**A chosen minimum direct gap for Bi2Te3 (R-3m), reached by varying the biaxial strain in the (0001) plane**

We look for the biaxial strain in the (0001) plane that brings the minimum direct gap of Bi2Te3 (R-3m) to 0.168 eV (tolerance 0.009 eV), calculating with PBE+D3(BJ) in the unnamed plane-wave code. The available settings are -1.6, -0.8, 0, +0.8 and +1.6 %, and no others.

At 0 %, the result is 0.263 eV. That is too high. One run alone does not tell which way to go, so the next is at +1.6 %. It gives 0.168 eV. Close enough to the target of 0.168 eV. The search ends after two runs.